**Finding the biaxial strain in the (0001) plane that gives Zr4TiN5 (R-3m) a chosen mean nearest-neighbour distance**

This example asks at which biaxial strain in the (0001) plane the mean nearest-neighbour distance of Zr4TiN5 (R-3m) equals 2.2521 Å, to within 0.0007 Å. We answer it by calculations in UPET with PET-OMat-S. Calculations are available only at the following settings: -0.5, 0, +0.5 and +1 %.

Our starting point is 0 %, which gives 2.2566 Å. The value so far is too high. Since stretching a crystal usually moves its atoms apart, the next setting should lie on the side this indicates, so we try -0.5 %. It gives 2.2522 Å. The search therefore ends after two runs, since the result is within the tolerance.